### Screening crystals that contain niobium for density

This entry seeks, among 11 crystals that contain niobium, one with a density of 11.5 g/cm³, within 0.3 g/cm³. The density is calculated for one candidate at a time with LAK in VASP.

The table lists the candidates with their known mean atomic masses.

| candidate | structure | mean atomic mass (u) |
|---|---|---|
| NaNbSe2 | P6_3/mmc | 68.5 |
| Nb2W3 | I4/mmm | 147.5 |
| TiNbSi2 | Cmmm | 49.2 |
| TaNb2N3 | I4/mmm | 68.1 |
| NbC | P6_3/mmc | 52.5 |
| NbGe2 | P6_222 | 79.4 |
| YNbO4 | Cmmm | 41.0 |
| Hf2Ta2NbC5 | Imm2 | 87.2 |
| NbVMo2 | F-43m | 83.9 |
| TaNbP2 | Pc | 84.0 |
| NbAlFe2 | Heusler | 57.9 |

For crystals that contain niobium, earlier results show that the density is mostly higher where the mean atomic mass is higher. This rule guides which candidate comes next.

The first candidate is TiNbSi2, with a density of 5.2 g/cm³. With the result too low, Hf2Ta2NbC5 is chosen for its higher mean atomic mass of 87.2 u. It returns 12.2 g/cm³. On a straight line through the previous two results, the target falls at a mean atomic mass of about 83.4 u. Next is NbVMo2 (83.9 u), giving 8.5 g/cm³. Since the result falls short of the target, TaNbP2 follows, its mean atomic mass being higher at 84.0 u. The result is 8.6 g/cm³. After four runs, the search ends without a match. The guiding rule and the values obtained place the mean atomic mass of the wanted crystal between 84.0 u and 87.2 u, yet no candidate left untried has a value in this interval. Closest was Hf2Ta2NbC5, with 12.2 g/cm³.